Problem: at which strain along [0001] under uniaxial stress does the maximum zone-centre phonon frequency without LO shift of MgSnO3 (R3c) reach 641 cm⁻¹, within 1 cm⁻¹? I answer this with PET-OMat-S calculations in UPET. For the calculations, I am limited to -3, -2, -1 and 0 %.

Starting at -2 %, I get 649 cm⁻¹. Too high. I need a second run to see which way to move, and at -3 % I obtain 652 cm⁻¹. I draw a straight line through the last two results. It meets the target near +0.7 %, so I run at 0 %, the closest setting, and get 641 cm⁻¹. I am now within the tolerance of the target and stop after three runs.